Using LDA in GPAW, we look for the pressure that brings the volume per atom of ZrHf2TiS8 (P-42m) to 18.08 Å³, within 0.07 Å³. The runs are restricted to 0, 2.5, 5, 7.5 and 10 GPa. No other settings can be used.

A first calculation at 0 GPa yields 18.86 Å³. So far the result is too high, and we know that pressure lowers the volume per atom. That points to 2.5 GPa as the next setting. It gives 18.47 Å³.

On a straight line through the two most recent points, the target would be met at about 5.0 GPa. The closest available setting, 5 GPa, gives 18.12 Å³. That is within the tolerance, and the search is complete.

For reference, all runs are set out here in chronological order.

```
pressure (GPa)  volume per atom (Å³)
0                              18.86
2.5                            18.47
5                              18.12
```